A crystal with the wanted ionisation energy among sheets that contain cadmium

Using SIESTA 5.4.2 with LDA, candidates among 8 sheets that contain cadmium are calculated one by one until one has an ionisation energy of 5.94 eV, within 0.10 eV. Known band gap values for the candidates, from earlier calculations:

```
candidate                     form  band gap (eV)
CdH2O2                single layer            2.4
CdCl2      turned 180°, Cl over Cl            4.0
CdI2            parallel, I over I            2.3
CdNi2Br6              single layer            0.6
Zn3CdCl8                  2 layers            4.4
Zn3CdBr8              single layer            3.6
CdF2                  single layer            3.9
CdPb5O6               single layer            2.4
```

Among sheets that contain cadmium, a larger band gap mostly goes with a higher ionisation energy, according to earlier results. The choice follows this.

1. First candidate: CdF2, with an ionisation energy of 9.00 eV.
2. The result is above target. Next comes CdI2, whose band gap is smaller at 2.3 eV, and it gives 6.31 eV.
3. To bring the value down, CdNi2Br6 is chosen (band gap 0.6 eV, smaller). Result: 5.99 eV.

That matches. Search done after three runs.